Among 11 crystals of space group I4_1/amd that contain oxygen, one is sought whose bulk modulus lies within 5.00 GPa of 120.00 GPa. Each candidate is calculated in turn with MACE-MPA-0 in MACE. Values of formation energy from earlier calculations are given for all candidates in the table below.

| candidate | formation energy (eV/atom) |
|---|---|
| CaZnO2 | -2.240 |
| ScSbO4 | -2.261 |
| TaAlO4 | -3.005 |
| TaBO4 | -2.854 |
| TiO2 | -3.209 |
| SnO2 | -1.750 |
| HfGeO4 | -2.761 |
| HfSiO4 | -3.371 |
| ThSiO4 | -3.541 |
| BaLi2O2 | -2.005 |
| ScAsO4 | -2.396 |

The choice is guided by earlier results for crystals of space group I4_1/amd that contain oxygen: in most of them, a higher formation energy is accompanied by a lower bulk modulus.

1. Candidate 1: ScSbO4. Result: 150.41 GPa.
2. Too high. Moving to a higher formation energy, the search takes BaLi2O2, whose formation energy is -2.005 eV/atom, and obtains 55.81 GPa.
3. The last two results, taken on a straight line, point to a formation energy of about -2.179 eV/atom. The next candidate is therefore CaZnO2 (-2.240 eV/atom), giving 121.74 GPa.

This is the crystal that was sought, and the search ends.